This section searches 8 crystals of space group I4/mmm that contain fluorine for one whose minimum direct gap equals 3.3 eV, allowing a deviation of 0.2 eV. Each candidate is calculated separately in SIESTA 5.4.2 with PBEsol.

The volume per atom of each candidate is known from earlier calculations and is listed in the following table.

```
candidate	volume per atom (Å³)
K2Na3F5	15.405
Li2AgF3	11.655
K2SnF4	20.795
Na2MgF4	12.714
K2MgF4	14.694
NaLi2F3	9.894
Cd3Br4F2	29.976
Na4LiF5	11.779
```

In selecting candidates, use is made of the observation, based on earlier results for crystals of space group I4/mmm that contain fluorine, that a larger volume per atom is mostly associated with a smaller minimum direct gap.

As the first candidate, Na4LiF5 is calculated, yielding a minimum direct gap of 6.2 eV. To lower the result, a candidate with a larger volume per atom is selected, namely K2SnF4 (20.795 Å³). It yields 2.3 eV. This value is too low, so a crystal with a smaller volume per atom is considered next: K2Na3F5, whose volume per atom is 15.405 Å³. It gives 5.8 eV. The guiding rule, applied to the results gathered so far, confines the volume per atom of the wanted crystal to the range from 15.405 Å³ to 20.795 Å³. No candidate that remains untried lies in that range, and the search accordingly concludes after three runs. Of the crystals examined, K2SnF4 came closest, with 2.3 eV.